The aim is to find the pressure that gives MgZn2Ag (Heusler) a volume per atom of 14.274 Å³, to within 0.090 Å³. We run calculations with PBEsol in Quantum ESPRESSO to find it. Only the following settings are possible for the runs: 0, 4, 8 and 12 GPa.

We begin with a run at 0 GPa. It gives 15.679 Å³. The result was too high, so the setting had to change. From physics, pressure lowers the volume per atom. This points to 8 GPa, which gave 14.493 Å³.

The result moved toward the target but fell short. We take a further step, to 12 GPa, and get 14.056 Å³. Between 8 GPa and 12 GPa there is no other setting. The target of 14.274 Å³ lies between their results, but neither is within the tolerance. The closest is 12 GPa, with 14.056 Å³. A linear estimate gives about 10.0 GPa.